**Which pressure gives Ti2GePbO6 (P4/mmm) the lattice parameter c we want?**

At which pressure does the lattice parameter c of Ti2GePbO6 (P4/mmm) reach 7.754 Å, within 0.010 Å? I answer this with PBEsol calculations in VASP. I can only run the calculations at 0, 5, 10 and 20 GPa, so the answer must be picked from these settings.

At 5 GPa, the first result is 7.691 Å. The current result is too low. I use the fact that pressure usually shortens the lattice parameters to choose the side, and run 0 GPa. The result is 7.755 Å. That is close enough to 7.754 Å, and the search ends.